Finding the strain along [111] under uniaxial stress at which the volume per atom of WO3 (ReO3 type) is 14.044 Å³, within 0.009 Å³, took several PBE calculations in Quantum ESPRESSO 7.5, which I describe below. Runs are possible only at -2.4, -1.2, 0, +1.2 and +2.4 %, so that is the set of settings to choose from.

My starting point was 0 %, and the result there was 14.091 Å³.

Since the value was too high and stretching a crystal usually gives it more volume, the sensible next step was -2.4 %. It gave 14.000 Å³.

Drawing a straight line through the last two results puts the target at roughly -1.2 %. The closest setting I could use was -1.2 %, and there the result was 14.046 Å³.

Since this lies within the tolerance, the search was complete after three runs.